# Pressure as a handle on the volume per atom of SrCaSn2O6 (Fm-3m)

For SrCaSn2O6 (Fm-3m), we want the pressure that gives a volume per atom of 13.545 Å³ within 0.030 Å³. Calculations with PBE+D3 in SIESTA settle this. Keep in mind that runs can be done only at 0, 2.5, 5 and 7.5 GPa.

Starting at 0 GPa, we get 13.769 Å³. Because pressure lowers the volume per atom, a value that is too high calls for 5 GPa next. This run gives 13.334 Å³. From the last two runs, a linear estimate places the target at about 2.6 GPa. At 2.5 GPa, the nearest available setting, we obtain 13.542 Å³. This result is close enough to 13.545 Å³, so we stop here.